To determine which of 16 crystals of three elements has a longitudinal speed of sound of 4.386 km/s (tolerance 0.200 km/s), successive PBE calculations were performed in VASP 6.6.1, one candidate at a time.

The table below gives the mean nearest-neighbour distance of every candidate as known from previous calculations.

| candidate | mean nearest-neighbour distance (Å) |
|---|---|
| HfTeO4 (Cmmm) | 2.1157 |
| Al5As2P3 (R3m) | 2.4063 |
| Zn4BeSe5 (I-4m2) | 2.4215 |
| ZrGeO4 (I-4m2) | 1.9524 |
| Ba4SeO3 (Pm-3m) | 2.9770 |
| Ta4SiC3 (Pm-3m) | 2.3318 |
| AlGa2N3 (P3m1) | 1.9360 |
| Y2Te2S (P-6m2) | 2.9108 |
| Cd4Te3S (P-43m) | 2.7106 |
| MgGeO3 (Cm) | 1.8471 |
| V4CN3 (Cmmm) | 2.0380 |
| MgCd2Se3 (P6_3mc) | 2.6413 |
| CdPbSe2 (P4/mmm) | 2.9974 |
| Zn2CdO3 (P3m1) | 2.0241 |
| K3NaTe2 (P-4m2) | 3.4613 |
| ZnCd2Te3 (I-4m2) | 2.7801 |

Earlier data for crystals of three elements suggest that the mean nearest-neighbour distance and the longitudinal speed of sound vary in opposite directions: where the mean nearest-neighbour distance is larger, the longitudinal speed of sound is mostly lower. The choice of candidates followed this pattern.

The first candidate, Cd4Te3S, gave a longitudinal speed of sound of 3.260 km/s.

To raise the value, a candidate with a smaller mean nearest-neighbour distance was selected. Zn4BeSe5, with 2.4215 Å, gave 4.522 km/s.

This crystal thus satisfies the target of 4.386 km/s and concludes the search.